# Searching crystals of three elements for a chosen volume per atom

Using PBEsol in the unnamed code, we calculate the volume per atom of 9 crystals of three elements one at a time until one reaches 22.56 Å³, within 0.50 Å³. The table below lists the mean atomic mass of each candidate, which is already known.

```
candidate  structure  mean atomic mass (u)
Hg5Te2Se3        R3m                149.51
Ca4GeN4       P2_1/c                 32.11
InPS2          P-6m2                 52.48
AlIn2Sb3       P-3m1                103.65
Ge5Sn3Sb4         P2                100.53
Mg4Al3In        R-3m                 36.62
Si2GeN4           Pm                 26.40
Eu4As2O       I4/mmm                110.53
CaMg3C8         Immm                 17.42
```

For crystals of three elements, earlier results indicate that the volume per atom is mostly larger where the mean atomic mass is higher. This relation helps in choosing which candidate to try. The search starts with Ca4GeN4, whose volume per atom is found to be 15.12 Å³. Since the value is too low, we move to a crystal with a higher mean atomic mass, namely Ge5Sn3Sb4 at 100.53 u. Its result is 23.78 Å³. Being above the target, this result leads us to InPS2, which has a lower mean atomic mass of 52.48 u. The calculation returns 19.55 Å³. After three runs, the search closes without finding the crystal it was looking for. Judging from the results and the guiding rule, that crystal should have a mean atomic mass somewhere between 52.48 u and 100.53 u, yet no remaining candidate lies in this interval. The nearest value obtained was 23.78 Å³, for Ge5Sn3Sb4.